**Finding the biaxial strain in its plane at which W3Se5S (single layer) reached the band gap we wanted**

We wanted to find the biaxial strain in its plane at which W3Se5S (single layer) had a band gap of 1.65 eV, give or take 0.03 eV. For that we ran rSCAN in GPAW 26.7.0. Before any of this, the crystal structures had been relaxed with PBEsol. Only the settings 0, +0.5, +1 and +2 % are admissible for the calculations.

Our first try was at 0 %, which came out at 1.81 eV. That first run, at the outermost setting, gave a value that was too high. Nothing lay past it, so we went the other way to +1 %, and the result was 1.72 eV. A straight line through the last two runs reached the target at about +1.78 %. The nearest setting available was +2 %, and it gave 1.59 eV. We had bracketed 1.65 eV between the neighbouring settings +1 % and +2 %, but both results missed it by more than the tolerance. +2 % was the closer, with 1.59 eV. If we drew a straight line between the two, it met the target at around +1.54 %.